Finding the biaxial strain in the (001) plane at which CdCu2SnS4 (I-42m) reaches a target volume per atom

In this protocol the biaxial strain in the (001) plane is varied until the volume per atom of CdCu2SnS4 (I-42m), calculated with r2SCAN in VASP, matches 21.108 Å³ within 0.040 Å³. Only the settings -2.4, -1.2, 0, +1.2 and +2.4 % are admissible in the runs, which means that the search proceeds over these values alone.

We begin at 0 %, where the calculation yields 21.209 Å³. As the current result is too high and stretching a crystal usually gives it more volume, the search continues on the side this indicates, with -2.4 %. That run gives 20.848 Å³. A straight line through the last two runs reaches the target at about -0.7 %. The nearest available setting is -1.2 %, and there the calculation gives 21.034 Å³. The search ends without a setting that satisfies the tolerance. Settings -1.2 % and 0 % are neighbours and their results enclose the target of 21.108 Å³, yet both miss it by more than allowed. Interpolating linearly between them places the target near -0.7 %, while the closest actual result, 21.034 Å³, belongs to -1.2 %.